## Finding the strain along [100] under uniaxial stress that gives Fe2Co3Ni3 (Pmmm) a chosen volume per atom

Using PBE in VASP, we look for the strain along [100] under uniaxial stress at which Fe2Co3Ni3 (Pmmm) has a volume per atom of 11.017 Å³, give or take 0.006 Å³. Calculations are available only at the following settings: -2.4, -1.2, 0, +1.2 and +2.4 %.

Our first setting is 0 %. The result is 11.062 Å³. The next run uses -2.4 %. It was chosen because the value so far is too high and because stretching a crystal usually gives it more volume. The result is 11.018 Å³. That is close enough to 11.017 Å³ to fall within the tolerance, and the search stops after two runs.